# Candidate selection for a required band gap among crystals of space group Cm that contain oxygen

Which of 10 crystals of space group Cm that contain oxygen has a band gap of 2.575 eV, within 0.100 eV? Candidates are calculated one by one, using LDA in VASP. The crystal structures were relaxed beforehand with r2SCAN.

The mean atomic mass of each candidate is already known and is listed below.

| candidate | mean atomic mass (u) |
|---|---|
| BaSrP2O6 | 38.3 |
| LuY2ScO6 | 49.4 |
| Hf2NbWO8 | 63.5 |
| BaSrSb2O6 | 56.4 |
| La4C4SO3 | 57.0 |
| BaSrBi2O6 | 73.9 |
| Mg2SiGeSn2O10 | 34.2 |
| ScAl2InO6 | 31.0 |
| BaSrAs2O6 | 47.1 |
| Zn3Al2SnO8 | 35.5 |

Past results for crystals of space group Cm that contain oxygen suggest that a higher mean atomic mass mostly means a smaller band gap, and this is used to guide the search.

Starting with ScAl2InO6, the band gap comes out at 3.235 eV.

Being too high, this points towards a higher mean atomic mass. The candidate BaSrP2O6, with a mean atomic mass of 38.3 u, gives 0.621 eV.

From the last two results, a linear estimate puts the target at a mean atomic mass of roughly 32.8 u. Among those left, Mg2SiGeSn2O10 is nearest with 34.2 u. It yielded 2.121 eV.

Search closed after three runs. On the results to date and the rule used to guide the search, the required crystal should have a mean atomic mass between 31.0 u and 34.2 u. None of the candidates not yet tried falls within that range. The nearest result was that of Mg2SiGeSn2O10, at 2.121 eV.